Aim: find the biaxial strain in the (11-20) plane at which Si2Ge3Sn3 (P3m1) has a density of 4.92 g/cm³, within 0.01 g/cm³. Method: PBEsol, run in SIESTA. No setting other than -1, -0.5, 0, +0.5 and +1 % can be run.

The first run, at 0 %, gives 4.89 g/cm³. The value so far is too low. Since stretching a crystal usually lowers its density, the next setting is -1 %, on the side this points to. It gives 4.96 g/cm³.

On a linear estimate the target lies at about -0.43 %. The nearest setting that can be used is -0.5 %. It gives 4.92 g/cm³. That is within the tolerance, so the search ends here.